The strain along [111] under uniaxial stress at which the uniaxial stress of Al (fcc) reaches 1.8 GPa, within 0.2 GPa, is sought by calculations with EAM in LAMMPS 22 Jul 2025. Calculations are available for -2, -1, +1 and +2 % only.

The first calculation, at +1 %, results in 0.9 GPa.

It is known that more stretching needs more tensile stress. As the current value is too low, +2 % is run next and gives 1.8 GPa. With this, the tolerance is satisfied. In total, two runs were made.